Matching a target band gap within crystals of space group Pm that contain oxygen

A crystal is sought among 9 crystals of space group Pm that contain oxygen whose band gap lies within 0.1 eV of 2.0 eV. The candidates are calculated in turn with PBE+D3(BJ), run in GPAW. The formation energy of each candidate is known from earlier calculations and is listed below.

```
candidate  formation energy (eV/atom)
CrWO6                          -1.812
CrMoO6                         -1.745
CuSnO2                         -0.780
MgSn5O6                        -1.421
CrTeO6                         -1.072
MgCdSn2O4                      -1.483
SnPb3O4                        -1.178
CdSn5O6                        -1.251
Nb2SbAsO8                      -1.989
```

For crystals of space group Pm that contain oxygen, earlier results suggest that a higher formation energy usually comes with a smaller band gap, so the choice follows that trend.

The search begins with MgSn5O6, and the result is 0.9 eV. This is too low, so a crystal with a lower formation energy is taken next: Nb2SbAsO8, with -1.989 eV/atom. It gives 2.4 eV. A straight line through the last two results puts the target at a formation energy of about -1.838 eV/atom. Of the remaining candidates, CrWO6 comes nearest (-1.812 eV/atom) and gives 1.9 eV. The search ends with CrWO6, which gives 1.9 eV, close enough to 2.0 eV. This took three runs.